Which of 13 crystals that contain tin has a minimum direct gap of 1.851 eV, within 0.060 eV? The minimum direct gap is calculated with RPBE in GPAW 26.7.0, one candidate at a time. Relaxation of the structures was done separately, with rev-vdW-DF2. Known values of mean atomic mass for the candidates:

| candidate | structure | mean atomic mass (u) |
|---|---|---|
| GeSnBi4Se8 | C2/m | 118.50 |
| GeSnBi4Te8 | C2/m | 146.29 |
| GeSnO2 | Cm | 55.83 |
| GeSnBi4S8 | C2/m | 91.70 |
| MoSnS4 | P-6m2 | 57.15 |
| SnPbSeC | R3m | 104.22 |
| Ge2Sn3Se5S5 | P3m1 | 70.44 |
| GeSnTeSe | Pm | 99.48 |
| SnPbO2 | P4mm | 89.48 |
| SnSe | Pnma | 98.84 |
| Zr2Sn3Se5S5 | P3m1 | 72.92 |
| MgSnO2 | P4/nmm | 43.75 |
| GeSnSeS | Pmn2_1 | 75.59 |

The choice is guided by earlier results for crystals that contain tin: where the mean atomic mass is higher, values of minimum direct gap are mostly lower. Calculated first, SnSe gives 0.699 eV. Too low. Moving to a lower mean atomic mass, the next candidate is MgSnO2 (43.75 u), which yields 1.925 eV. Through the last two results, a straight line meets the target near a mean atomic mass of 47.08 u. GeSnO2, with 55.83 u, is closest of those left and gives 1.871 eV. The search therefore ends here with the crystal sought.